This study searches among 14 point defects in crystals that contain nitrogen for one with a defect formation energy of 8.2 eV, to within 0.4 eV, calculating candidates one by one with LDA in VASP. Earlier calculations provide the outward shift of the neighbours for every candidate. These values are collected in the following table.

```json
[
  {"candidate": "YScN2", "crystal structure": "C2/m", "defect": "Sc-on-Y antisite (site 2 of 2), cell of 24 atoms", "mean outward shift of neighbours (Å)": -0.1},
  {"candidate": "AlGa2In2N5", "crystal structure": "R3m", "defect": "Ga vacancy (site 2 of 2), cell of 39 atoms", "mean outward shift of neighbours (Å)": 0.1},
  {"candidate": "ZrSi5N8", "crystal structure": "I-4", "defect": "Si vacancy (site 2 of 2), cell of 27 atoms", "mean outward shift of neighbours (Å)": 0.6},
  {"candidate": "TiSiN2O", "crystal structure": "P2_1", "defect": "N vacancy (next to 1 Si and 2 Ti), cell of 29 atoms", "mean outward shift of neighbours (Å)": -0.1},
  {"candidate": "Si3N4", "crystal structure": "I-43d", "defect": "Si vacancy, cell of 27 atoms", "mean outward shift of neighbours (Å)": 0.1},
  {"candidate": "Si5GeN8", "crystal structure": "Pm", "defect": "N vacancy (site 2 of 8), cell of 27 atoms", "mean outward shift of neighbours (Å)": -0.1},
  {"candidate": "YAl2In2N5", "crystal structure": "R3m", "defect": "Al-on-In antisite (site 2 of 2), cell of 40 atoms", "mean outward shift of neighbours (Å)": -0.1},
  {"candidate": "GaInN2", "crystal structure": "P3m1", "defect": "N vacancy (site 5 of 6), cell of 35 atoms", "mean outward shift of neighbours (Å)": -0.1},
  {"candidate": "NbW2CN2", "crystal structure": "P-6m2", "defect": "N vacancy, cell of 23 atoms", "mean outward shift of neighbours (Å)": 0.0},
  {"candidate": "ZrHfMoN3", "crystal structure": "P3m1", "defect": "Zr vacancy (site 1 of 2), cell of 47 atoms", "mean outward shift of neighbours (Å)": 0.0},
  {"candidate": "Al7GaN8", "crystal structure": "Cm", "defect": "Al vacancy (site 6 of 7), cell of 31 atoms", "mean outward shift of neighbours (Å)": 0.2},
  {"candidate": "In3As2N", "crystal structure": "P3m1", "defect": "N-on-As antisite (site 2 of 2), cell of 24 atoms", "mean outward shift of neighbours (Å)": -0.3},
  {"candidate": "TaNbN2", "crystal structure": "P-6m2", "defect": "Nb-on-Ta antisite, cell of 36 atoms", "mean outward shift of neighbours (Å)": 0.0},
  {"candidate": "AlInSbN", "crystal structure": "R3m", "defect": "N vacancy, cell of 27 atoms", "mean outward shift of neighbours (Å)": -1.0}
]
```

In earlier results for point defects in crystals that contain nitrogen, candidates with a larger outward shift of the neighbours have mostly had a higher defect formation energy. This is used here to narrow the choice.

Starting with the Al-on-In antisite in YAl2In2N5, we obtain -2.4 eV. Since the last result is too low, the Si vacancy in ZrSi5N8 is chosen next for its larger outward shift of the neighbours of 0.6 Å. The calculation gives 8.4 eV. Its result matches the target of 8.2 eV within the tolerance, so the search stops after two runs with this crystal.